The biaxial strain in the (001) plane is sought at which Al3BN4 (P-43m) has a mean nearest-neighbour distance of 1.7431 Å (tolerance 0.0010 Å). Runs are done with PBEsol in VASP. Calculations are restricted to the settings 0, +1.2, +2.4 and +3.6 %.

Starting at +3.6 %, the result is 1.7568 Å. Status: the value is too high. It is known that stretching a crystal usually moves its atoms apart. Setting +1.2 % lies on the side this indicates, and its result is 1.7428 Å. The search ends here, since the result is close enough to the target. Total: two runs.